## Which shear strain between [001] and [010] gives YScInN3 (Cm) the minimum direct gap we want

This search looks for the shear strain between [001] and [010] that gives YScInN3 (Cm) a minimum direct gap of 1.22 eV, within 0.01 eV. All runs use PBEsol in GPAW 26.7.0. Runs can only be done at the following settings: 0, +1.5, +3 and +4.5 %.

The first result, at 0 %, is 1.28 eV. With the first run at one end of the range and its value too high, the remaining choices all lie on one side. Running +1.5 % gives 1.26 eV. From a straight line through the last two points, the target should be at roughly +4.5 %. At +4.5 %, the nearest setting, we get 1.20 eV. A linear estimate based on the last two runs lands at about +3.5 %. The run at the nearest setting, +3 %, gives 1.23 eV. This is close enough to the target of 1.22 eV, which ends the search after four runs.